# Finding the strain along [0001] under uniaxial stress that gives ZnIn2SnO6 (R3) the right volume per atom

Calculations with r2SCAN in the unnamed code are used to track down the strain along [0001] under uniaxial stress at which the volume per atom of ZnIn2SnO6 (R3) comes to 11.979 Å³, allowing a margin of 0.020 Å³. Because runs can only be performed at -2.4, -1.2, 0, +1.2 and +2.4 %, the question comes down to choosing among these settings.

At 0 %, the opening run comes out at 12.052 Å³. It is known that stretching a crystal usually gives it more volume. Since the value found so far is too high, the search shifts accordingly to -2.4 %, where the result is 11.899 Å³. Fitting a straight line to the last two points puts the target near -1.1 %. At -1.2 %, the nearest setting available, the result is 11.976 Å³. This result is close enough to the target of 11.979 Å³, and the search stops.

Here is the full set of runs, in the order in which they were performed.

```json
[
  {"strain (%)": 0, "volume per atom (Å³)": 12.052},
  {"strain (%)": -2.4, "volume per atom (Å³)": 11.899},
  {"strain (%)": -1.2, "volume per atom (Å³)": 11.976}
]
```